# Screening of films that contain iron for a target maximum atomic spin moment

Which of 10 films that contain iron has a maximum atomic spin moment of 2.663 μB, to within 0.060 μB, is determined by calculating one candidate after another with LDA in Quantum ESPRESSO 7.5. The mean nearest-neighbour distance of each candidate, known from earlier calculations, is listed in the following table.

```
candidate         crystal structure                     film  mean nearest-neighbour distance (Å)
Fe2Au3(111)                       –  12 Å, Fe at the surface                                2.664
FeNiB2(010)                    Amm2                    7.0 Å                                1.910
MnFe2Ni(110)                 P4/mmm                    3.4 Å                                2.388
Fe4Ni3Ru2(10-10)                  –  10 Å, Ru at the surface                                2.346
MnFe2Si(110)                Heusler                    5.8 Å                                2.320
VAlFeCo(110)                  F-43m                    7.9 Å                                2.317
FeCoNi(100)                    Imm2                    6.0 Å                                2.335
Fe3CoNiPd(010)                 Amm2                    5.3 Å                                2.417
Fe2Ni(10-10)                      –  10 Å, Fe at the surface                                2.312
Fe2Co(010)                     Cmmm                    5.9 Å                                2.368
```

For films that contain iron, a larger mean nearest-neighbour distance has been found in earlier results to go mostly with a larger maximum atomic spin moment, and the selection was guided accordingly.

The search is started with VAlFeCo(110), which gives 0.002 μB. As the value falls short of the target, a candidate with a larger mean nearest-neighbour distance is chosen, namely Fe2Au3(111) (2.664 Å), which yields 2.972 μB. With the result above the target, MnFe2Ni(110) is selected next for its smaller mean nearest-neighbour distance of 2.388 Å. This yields 2.792 μB. A crystal with a smaller mean nearest-neighbour distance is required because the result lies above the target. Fe2Co(010), with a mean nearest-neighbour distance of 2.368 Å, is calculated next and gives 2.679 μB. As this value lies within the tolerance of the target, the search among the crystals was concluded with this candidate.